Aim of these runs: find the strain along [0001] under uniaxial stress at which the band gap of TiSiC2 (P6_3mc) comes to 1.184 eV within 0.006 eV. Method: PBE, program: Quantum ESPRESSO. My calculations are restricted to -3, -1.5, 0, +1.5 and +3 %, so the answer has to come from those runs.

First run at 0 %: 1.200 eV. Too high, and the direction is unknown after one run. Second run at +3 %: 1.143 eV. Taking the last two points as a straight line puts the target at roughly +0.8 %, so I go to +1.5 %, the nearest setting. It gives 1.169 eV. No setting reaches 1.184 eV within the tolerance. The neighbouring settings 0 % and +1.5 % give results on either side of it, but neither is close enough. The closest is +1.5 %, at 1.169 eV. A straight line between the two results reaches 1.184 eV at about +0.8 %.